**Finding a crystal with a chosen elastic constant C33 among crystals that contain tellurium**

Our question: which of 16 crystals that contain tellurium has an elastic constant C33 of 123 GPa, within 2 GPa? We calculate the elastic constant C33 for one candidate at a time, with Stillinger-Weber in LAMMPS.

We already know the volume per atom of every candidate from earlier calculations. Here they are.

| candidate | structure | volume per atom (Å³) |
|---|---|---|
| Zn2HgTe3 | I-4m2 | 30.064 |
| Cd4TeSe2S | P-42m | 28.429 |
| Cd4HgTe5 | P3m1 | 33.926 |
| Hg4Te3Se | I-42m | 32.234 |
| Zn7HgTe2S6 | P3m1 | 22.771 |
| Zn6CdTe4Se3 | R3m | 26.509 |
| Hg6TeSeS4 | P3m1 | 26.813 |
| ZnHg7Te5Se3 | R3m | 30.849 |
| Hg5Te3Se2 | R3m | 31.395 |
| Cd6TeSe5 | P3m1 | 28.657 |
| ZnHg6Te6Se | R3m | 31.899 |
| Zn5TeSe2S2 | R3m | 22.902 |
| Cd4Te2SeS | R3m | 29.931 |
| Cd2HgTe2Se | I-4m2 | 31.700 |
| Zn2Hg2Te2SeS | P3m1 | 27.388 |
| ZnCdTe2 | P3m1 | 31.018 |

For crystals that contain tellurium, past results show a trend. When the volume per atom is larger, the elastic constant C33 is mostly lower. We let this guide the search.

We start with ZnCdTe2. The result is 74 GPa.

With the result below the target, the search moved to Zn5TeSe2S2, whose volume per atom is smaller at 22.902 Å³, and obtained 124 GPa.

We have found the crystal we were looking for. The search is over.